Of 10 crystals that contain oxygen, one is sought whose density comes to 4.269 g/cm³, within 0.100 g/cm³. Each candidate is calculated in turn with MACE-MPA-0 in MACE.

The mean atomic mass of each candidate is already known:

\begin{tabular}{lr}
\hline
candidate & mean atomic mass (u) \\
\hline
BaZrAl2O6 (Imm2) & 37.9 \\
BaTiO3 (P4mm) & 46.6 \\
MgZnAs2O7 (C2) & 32.0 \\
YbLuAl2O6 (P-3m1) & 49.8 \\
KIO4 (F-43m) & 38.3 \\
YScSi2O7 (C2/m) & 27.5 \\
ReO3 (ReO3 type) & 58.6 \\
TaSbO (P2\_1/c) & 106.2 \\
TaNbO5 (Cmcm) & 50.6 \\
NbPb2SbO6 (Amm2) & 72.5 \\
\hline
\end{tabular}

The search is guided by a trend seen in earlier results for crystals that contain oxygen: where the mean atomic mass is higher, the density is mostly higher as well.

The first candidate is BaZrAl2O6, with a density of 5.546 g/cm³. The result is too high. A crystal with a lower mean atomic mass follows, YScSi2O7 at 27.5 u, and gives 3.629 g/cm³. The last two results, joined by a straight line, call for a mean atomic mass near 31.0 u. Among those left, MgZnAs2O7 (32.0 u) is closest. It gives 4.311 g/cm³. This crystal meets the target of 4.269 g/cm³ within the tolerance and is the one that was looked for.